Which biaxial strain in the (001) plane gives Mg2C3 (Pnnm) the strain normal to the plane we want?

For Mg2C3 (Pnnm), the aim is a strain normal to the plane of 0.991 %, within 0.200 %. The question is what biaxial strain in the (001) plane gets there, and r2SCAN calculations in VASP answer it. Here the choice is restricted: a run can be set up at -2, -1, +1 and +2 %, but nowhere else.

The first run, at +2 %, gives -1.433 %. The result so far is too low, and physics points the way: a crystal that is stretched in a plane usually gets thinner across it. Moving accordingly to -1 % gives 0.861 %. With that, the target of 0.991 % is met within the tolerance after two runs.